At which thickness of a film with (11-20) faces does GaAlN2 (R3m) have an electron affinity of 3.784 eV? A deviation of up to 0.007 eV is accepted. The search uses PBEsol calculations run in the unnamed code. The set of accessible settings is limited to 4.7, 6.3, 7.8 and 9.4 Å.

The first setting is 4.7 Å. It yields 4.022 eV. Step one took the extreme setting. The value came out too high. This leaves settings on a single side. 7.8 Å is chosen next. The result is 3.767 eV.

One result is above the target and one below, at 4.7 Å and 7.8 Å. The next setting, 6.3 Å, lies between them. It gives 3.784 eV. The target of 3.784 eV is met within the tolerance. The search stops here.